The task was to find a crystal with a formation energy of -0.9729 eV/atom, within 0.0300 eV/atom, among 14 crystals that contain cadmium. Calculations used PBEsol in the unnamed code, one crystal after another.

The volume per atom of every candidate was already known from earlier calculations. Here they are.

| candidate | structure | volume per atom (Å³) |
|---|---|---|
| Cd3HgTeSe2S | Cm | 28.8 |
| Zn2Cd3O5 | R-3m | 11.6 |
| Mg2Cd2SeS3 | Cm | 24.5 |
| Mg6CdO7 | R-3m | 9.9 |
| MgCdHgSe3 | P3m1 | 27.7 |
| Mg2CdHg2Te5 | C222_1 | 34.0 |
| Mg2Zn2CdSe5 | Imm2 | 24.9 |
| MgCd3Te4 | R3m | 34.0 |
| Zn4Cd8Te4Se5S3 | P1 | 27.0 |
| CdHBrO | P6_3mc | 16.0 |
| SrCaCd4Sb4 | C2/m | 28.8 |
| Cd6SeS5 | Cm | 25.2 |
| ZnCdTeSe | R3m | 28.0 |
| CdPbSeS | Pmm2 | 31.2 |

The choice followed earlier results for crystals that contain cadmium. In these, the formation energy was mostly higher where the volume per atom was larger.

The search began with Cd6SeS5, which gave -0.6290 eV/atom.

Too high. The next candidate needed a smaller volume per atom. Mg2Cd2SeS3 had 24.5 Å³ and gave -0.9884 eV/atom.

The crystal matched the target. We stopped here.